Below, the biaxial strain in the (0001) plane is varied for SnPbSeS (R3m) until its mean nearest-neighbour distance lies within 0.003 Å of 2.979 Å. The calculations were done in VASP with PBE+SOC. Calculations are available only at the following settings: -1.6, -0.8, 0, +0.8 and +1.6 %.

We start at 0 %, which gives 2.963 Å. Given that the value is too low and that stretching a crystal usually moves its atoms apart, the appropriate next setting is +0.8 %. It yields 2.980 Å. With this result the target of 2.979 Å is met, and the search ends. An interpolation between the runs suggests that exactly 2.979 Å corresponds to about +0.753 %.